Sought: the strain along [010] under uniaxial stress that gives Al5Rh (Amm2) a density of 4.344 g/cm³, within 0.004 g/cm³. All runs were made with MACE-MPA-0 in MACE 0.3.16. No settings other than -1.5, 0, +1.5 and +3 % were considered in the calculations.

The value obtained in the first run, at 0 %, is 4.374 g/cm³. The next run used +3 %, which gave 4.316 g/cm³. This setting was chosen on the side indicated by physics, since stretching a crystal usually lowers its density and the preceding value was too high. The last two runs, joined by a straight line, place the target at about +1.6 %. At +1.5 %, the nearest setting available, 4.344 g/cm³ is obtained. The deviation from the target is within the tolerance. The search was therefore closed.

In the table below, the runs described above are given in chronological order.

```
strain (%)  density (g/cm³)
0                     4.374
3                     4.316
1.5                   4.344
```